**Target minimum direct gap for LiF (rock salt): a search over pressure**

Question: what pressure gives LiF (rock salt) a minimum direct gap of 9.95 eV, within 0.05 eV? The runs below use LDA as implemented in Elk 10.4.9. The geometries come from an earlier relaxation with r2SCAN. The settings I can compute are limited to 0, 2.5, 5, 7.5 and 10 GPa.

At 0 GPa, the result is 9.16 eV. My first run used the setting at one end of the range, and its result came out too low. That leaves only settings on one side, so I ran 5 GPa next, which gives 9.69 eV. The linear estimate from the last two runs is about 7.5 GPa. I run the closest setting, 7.5 GPa, and get 9.93 eV. It matches the target of 9.95 eV within the tolerance. Search complete.

All runs from this brief appear below in the order in which they were made.

```
pressure (GPa)  minimum direct gap (eV)
0                                  9.16
5                                  9.69
7.5                                9.93
```